The aim is to find the biaxial strain in the (001) plane at which the density of FeNiB2 (Pmn2_1) reaches 7.550 g/cm³, within 0.020 g/cm³. Calculations with PET-MAD-S 1.6 in UPET are used to answer this. The choice is limited to -2.4, -1.2, 0, +1.2 and +2.4 %, because runs were possible only at these settings.

The first run, at 0 %, gives 7.325 g/cm³. Up to this point the value was too low. It is known that stretching a crystal usually lowers its density, so the search moved to -2.4 % and obtained 7.539 g/cm³. This is within the tolerance, so the search ended after two runs.